Here is our question. At which biaxial strain in the (100) plane does the band gap of SnO2 (rutile) reach 0.96 eV, within 0.02 eV? We answer it with PBEsol calculations in VASP. Only the following settings can be chosen for a run: -2.25, -1.5, -0.75 and 0 %.

Our starting point is 0 %. There the calculation gives 0.88 eV.

A result that is too low at the outermost setting leaves only one direction open. The subsequent run therefore used −0.75 %, for which the value was 0.96 eV.

The result is close enough to the target of 0.96 eV. We can stop the search now.